Among 8 crystals that contain aluminium, I searched for one whose density equals 4.28 g/cm³ to within 0.10 g/cm³, using PBEsol+D3(BJ) calculations in SIESTA, one candidate at a time.

Each candidate's mean atomic mass is known in advance, as shown in the table below.

| candidate | structure | mean atomic mass (u) |
|---|---|---|
| Al5As2P3 | I-4m2 | 38 |
| InAlN2 | P3m1 | 42 |
| AlAs | zinc blende | 51 |
| AlH3 | Pnnm | 8 |
| AlHgAsSe | R3m | 95 |
| AlGa3P4 | P-43m | 45 |
| Al5SbAs4 | R3m | 56 |
| Al4Se3S | P3m1 | 47 |

In earlier results for crystals that contain aluminium, the ones whose mean atomic mass is higher mostly have a density that is higher. This trend, which I apply only within crystals that contain aluminium, guided the choice. The first candidate is AlH3, whose density comes out as 1.31 g/cm³. The value is below the target. Moving to a higher mean atomic mass, I calculated Al5SbAs4, whose mean atomic mass is 56 u, and found 3.87 g/cm³. Because this is too low, I picked AlHgAsSe next, with a higher mean atomic mass (95 u). The calculation yields 6.34 g/cm³. Based on the results so far and the rule that guided the search, the crystal I was looking for should have a mean atomic mass between 56 u and 95 u. None of the candidates I had not yet tried falls in that range, so I ended the search after three runs. The closest result was that of Al5SbAs4, with 3.87 g/cm³.